Tuning the net spin moment per atom of HfV (WC type) through the pressure

The pressure is varied until the net spin moment per atom of HfV (WC type) lies within 0.090 μB of 0.217 μB. The net spin moment per atom is obtained with AM05 in VASP 6.6.1. The structures were not relaxed with the method used here but with PBEsol. Only the settings 0, 5, 10 and 20 GPa are available for calculation.

At 20 GPa, the first run yields 0.000 μB.

At the starting setting, which lies at one end of the range, the value came out too low. All remaining candidates lie on one side of this setting. Of these, 10 GPa was run next. Its result is 0.473 μB. No available setting meets the target of 0.217 μB within the tolerance. The target falls between the results for 10 GPa and 20 GPa, which are adjacent settings. Of these two, 20 GPa comes closest, with 0.000 μB. Linear interpolation places the target at about 15.4 GPa.